## Finding the strain along [010] under uniaxial stress that gives NaCO2 (P2_1/c) a chosen transverse strain

For NaCO2 (P2_1/c), we search for the strain along [010] under uniaxial stress that gives a transverse strain of 0.44 % within 0.04 %. The calculations use WC in SIESTA 5.4.2. Calculations are possible at -1, -0.5, +0.5 and +1 % and at no intermediate or further settings.

We start at +0.5 % and obtain -0.20 %. The current result is too low. It is known that a crystal that is stretched in one direction usually shrinks across it. The search accordingly steps to -0.5 %, where the value becomes 0.21 %.

A straight line through the last two runs reaches the target at about -1.06 %. The nearest available setting is -1 %, and it gives 0.42 %. The value falls within the tolerance, and the search concludes here.